Matching a target elastic constant C12 within crystals that contain rhenium

Using SevenNet-0 in SevenNet 0.13.0, the elastic constant C12 was computed candidate by candidate to find, among 11 crystals that contain rhenium, one at 71 GPa within 10 GPa.

For each candidate, the formation energy had been obtained in earlier calculations. These values are shown below.

| candidate | structure | formation energy (eV/atom) |
|---|---|---|
| SrReF6 | R-3m | -2.680 |
| Li2IrReO6 | R3 | -1.514 |
| CoRe2B2 | P4/mbm | -0.191 |
| BaReF6 | R-3m | -2.728 |
| TiReGe | P-62m | -0.469 |
| Fe2ReSi | Heusler | -0.290 |
| RePbF6 | R-3m | -2.073 |
| ReMo3 | Pm-3n | -0.101 |
| Fe8ReW3 | P3m1 | -0.155 |
| Ba2TlReO6 | Fm-3m | -1.989 |
| Co2ReSi | Heusler | -0.131 |

Candidates were chosen according to earlier findings for crystals that contain rhenium, in which a higher formation energy mostly accompanied a higher elastic constant C12.

We began with BaReF6, which gave 44 GPa. This result was too low, so a crystal with a higher formation energy was taken next: RePbF6, with -2.073 eV/atom, gave 79 GPa. The search among crystals ended here, as this candidate matched the target within the tolerance.